This search finds the biaxial strain in the (0001) plane that gives Cd7HgTe2S6 (P3m1) a mean nearest-neighbour distance of 2.5658 Å, within 0.0009 Å. Each run is a PBEsol calculation in VASP 6.6.1. No setting other than -1, 0, +1 and +2 % can be run.

Starting at 0 %, the value is 2.5598 Å. So far the result is too low. Because stretching a crystal usually moves its atoms apart, the search moves to +1 %. The result there is 2.5661 Å. This is within the tolerance, so the search ends. Exactly 2.5658 Å would follow at about +0.95 %, by interpolation between the runs.